# Finding the biaxial strain in the (100) plane that gives Al2Cu2SbPCl2 (C2) a target band gap

Which biaxial strain in the (100) plane brings the band gap of Al2Cu2SbPCl2 (C2) to 1.342 eV, within 0.010 eV? The answer is sought with PBE in GPAW 26.7.0 with local orbitals. Calculations are available only at the following settings: -1.6, -0.8, 0, +0.8 and +1.6 %.

A first calculation at 0 % yields 1.285 eV.

The value is below the target, but the direction is not yet known, so we try +1.6 %. This gives 1.394 eV.

A straight line through the last two runs reaches the target at about +0.84 %. The nearest available setting is +0.8 %, which gives 1.340 eV.

This lies within the tolerance of the target, so the search ends after three runs.